# Searching films that contain gallium for a chosen electron affinity

The question is which of 14 films that contain gallium has an electron affinity of 4.53 eV, within 0.04 eV. The electron affinity is calculated for one candidate at a time with PBE in GPAW 26.7.0.

The band gap of every candidate is known from earlier calculations. It is listed below.

| candidate | crystal structure | film | band gap (eV) |
|---|---|---|---|
| AlGaInSb3(11-20) | P3m1 | 6.7 Å | 0.218 |
| Al4GaAs2P3(100) | Imm2 | 4.0 Å | 2.155 |
| GaAuTe2(11-20) | R3m | 4.5 Å | 1.554 |
| GaIn2As3(100) | Imm2 | 8.5 Å | 0.878 |
| BaGa2As2(010) | P2_1/c | 10.1 Å | 0.575 |
| Ga3AlAs4(11-20) | P3m1 | 4.1 Å | 1.877 |
| Ga5Sb2As3(100) | C2 | 9.4 Å | 0.832 |
| AlGa2Sb3(100) | I-4m2 | 8.8 Å | 0.642 |
| Al2GaSbAs2(11-20) | P3m1 | 8.4 Å | 0.953 |
| GaIn4As5(010) | Imm2 | 10.8 Å | 0.574 |
| AlGa2Sb2As(11-20) | P3m1 | 6.5 Å | 0.221 |
| Ga2BAs3(11-20) | P3m1 | 3.9 Å | 1.661 |
| GaCuTe2(110) | I-42d | 6.5 Å | 0.519 |
| Al2Ga2InAs5(010) | Cm | 8.2 Å | 1.173 |

Earlier results for films that contain gallium show a trend. Those with a larger band gap mostly have a smaller electron affinity. This guides the choice of candidate.

1. The search starts with Ga5Sb2As3(100). The result is 3.70 eV.
2. The value is too low. The search moves to a smaller band gap. For AlGaInSb3(11-20), with 0.218 eV, the result is 4.51 eV.

This is the crystal sought. The search stops after two runs.